Calculations with PBEsol in VASP 6.6.1 are used to find the biaxial strain in the (010) plane at which the strain normal to the plane of Al2InN3 (Cc) comes to -0.54 %, to within 0.10 %. Calculations are available only at -1.5, -0.75, +0.75 and +1.5 %.

The search begins at -1.5 %, where the result is 1.10 %. So far the result is too high. It is known that a crystal that is stretched in a plane usually gets thinner across it. The search therefore moves to -0.75 %, and the result there is 0.54 %. On a linear estimate from the last two points, the target would be met at about +0.70 %. A run at +0.75 %, the nearest setting available, gives -0.52 %. With this result inside the tolerance, the search is complete after three runs.